The task is to find the strain along [001] under uniaxial stress that brings the volume per atom of Mg2GaAgTe4 (I-42m) to 31.732 Å³, within 0.020 Å³. Each run uses PBEsol in VASP. Runs are possible at 0, +1.5, +3 and +4.5 % only.

A first run at 0 % returns 31.581 Å³.
The current value is too low. It is known that stretching a crystal usually gives it more volume. This points the search to +3 %, and the run there gives 31.779 Å³.
The target lies between the results at 0 % and +3 %, so the next run uses +1.5 %, which lies between them. It gives 31.680 Å³.
No available setting meets the target of 31.732 Å³. It lies between the results for the neighbouring settings +1.5 % and +3 %, neither of which comes close enough. The nearer one, +3 %, gives 31.779 Å³, and linear interpolation places the target near +2.3 %.